Using PBEsol in Quantum ESPRESSO, I searched for the biaxial strain in the (100) plane that brings the mean nearest-neighbour distance of Y2Si2O7 (C2/m) to 1.7452 Å, within 0.0005 Å. The available settings are -3, -2, -1 and 0 %. No runs are possible between or beyond these values.

The first run, at −3 %, gave 1.7342 Å. The current value is too low. Stretching a crystal usually moves its atoms apart, so I chose −2 % as the next setting. It gave 1.7375 Å. A linear estimate from the last two runs points to about +0.3 %. I used 0 %, the closest available setting, and it gave 1.7451 Å. Since this lies within the tolerance, no further runs were needed. The search took three runs in total.